**Among films that contain aluminium, a crystal with a given electron affinity**

Which of 12 films that contain aluminium has an electron affinity of 4.5 eV, within 0.1 eV? The electron affinity is calculated with revTPSS in VASP 6.6.1 for one candidate at a time. All structures had first been relaxed with PBEsol.

Earlier calculations provide the band gap for every candidate, as collected in the following table.

| candidate | crystal structure | film | band gap (eV) |
|---|---|---|---|
| AlGa2SbAs2(100) | Imm2 | 8.3 Å | 0.7 |
| AlIn2N3(010) | Imm2 | 20.3 Å | 0.5 |
| AlN(10-10) | wurtzite | 10.8 Å | 2.8 |
| AlBP2(11-20) | R3m | 7.0 Å | 0.9 |
| Al2InAsP2(11-20) | P3m1 | 8.0 Å | 1.2 |
| YAlN2(11-20) | R-3m | 9.6 Å | 1.4 |
| AlGaInAs3(11-20) | P3m1 | 8.2 Å | 1.1 |
| AlGaInSb3(11-20) | P3m1 | 8.9 Å | 0.7 |
| Al2InAs2P(100) | I-4m2 | 4.1 Å | 1.6 |
| TaAlO4(010) | C2/c | 15.0 Å | 3.2 |
| Al4Ga3In2N9(010) | – | 14 Å, In at the surface | 0.3 |
| LiAlO2(001) | P4_12_12 | 9.4 Å | 4.0 |

Earlier results for films that contain aluminium show that those with a larger band gap mostly have a smaller electron affinity, which guides the choice among these candidates.

1. First comes Al2InAs2P(100), with an electron affinity of 3.7 eV.
2. Since the result is too low, the next candidate has a smaller band gap. This is AlIn2N3(010), at 0.5 eV, and it gives 4.5 eV.

The crystal thus meets the target within the tolerance, and the search ended.